# Matching the volume per atom of Si3Ge2SnC2 (Pmm2) to a goal through the biaxial strain in the (001) plane

The question here is at which biaxial strain in the (001) plane the volume per atom of Si3Ge2SnC2 (Pmm2) reaches 16.424 Å³, within 0.020 Å³. We answer it with PBEsol calculations in GPAW. The available settings are limited to 0, +0.8, +1.6 and +2.4 %.

At +2.4 %, the first calculation yields 16.751 Å³. Our current value is too high, and stretching a crystal usually gives it more volume. The search therefore moves to +1.6 %, which gives 16.651 Å³. From a straight line through the previous two runs, the estimate is about -0.22 %. The next run is at 0 %, as near to it as we can get, giving 16.437 Å³. This is close enough to the target, and no further runs are needed.